## Selecting among crystals that contain molybdenum by their elastic constants C44

I ask which of 14 crystals that contain molybdenum has an elastic constant C44 of 107.36 GPa, within 3.00 GPa, and calculate the elastic constant C44 one candidate at a time with SevenNet-0 in SevenNet 0.13.0.

From earlier calculations, I have the following values of volume per atom for the candidates.

| candidate | structure | volume per atom (Å³) |
|---|---|---|
| HfMo3N4 | P-3m1 | 10.575 |
| TiVMoN3 | P3m1 | 9.567 |
| W3Mo2C5 | P-6m2 | 10.524 |
| NbMoSiC | P-6m2 | 13.562 |
| Zr3Mo2 | R-3m | 19.654 |
| TaWMoN3 | P3m1 | 10.579 |
| CuMo3 | R-3m | 14.950 |
| TiTaW2Mo4 | R-3m | 16.210 |
| NbWMo2 | Heusler | 16.491 |
| AlMo4P2C | P-3m1 | 14.260 |
| Al2WMo5 | P-4m2 | 15.446 |
| Hf2MoN3 | P-3m1 | 11.212 |
| Co2Mo | cubic Laves | 12.240 |
| Cr2MoN3 | P-3m1 | 9.113 |

Since earlier results for crystals that contain molybdenum mostly pair a larger volume per atom with a lower elastic constant C44, I use the volume per atom to pick which candidate to try.

For the first candidate, TiTaW2Mo4, the calculation gives 46.69 GPa. The result falls short of the target. I therefore choose HfMo3N4, whose volume per atom is smaller at 10.575 Å³, and obtain 108.50 GPa. I therefore take this crystal as the one I was looking for, since its result meets the target within the tolerance. In total I made two runs.